# The biaxial strain in the (001) plane required for a chosen strain normal to the plane in InPS4 (I-4)

Our task is to locate the biaxial strain in the (001) plane that brings the strain normal to the plane of InPS4 (I-4) to −2.0 %, within 0.2 %, by means of PBE calculations in VASP. The admissible settings for a run are -2, -1, +1 and +2 %. No other values can be treated.

A first calculation at −1 % gives a value of 1.0 %. Because a crystal that is stretched in a plane usually gets thinner across it, a result that is too high tells us on which side of the current setting to look. The next run uses +1 % and yields −1.0 %.

A linear estimate from the last two results places the target near +2.0 %. We therefore run at +2 %, the nearest setting available, and obtain −2.0 %. The result therefore meets the target within the tolerance. In total, three runs were needed.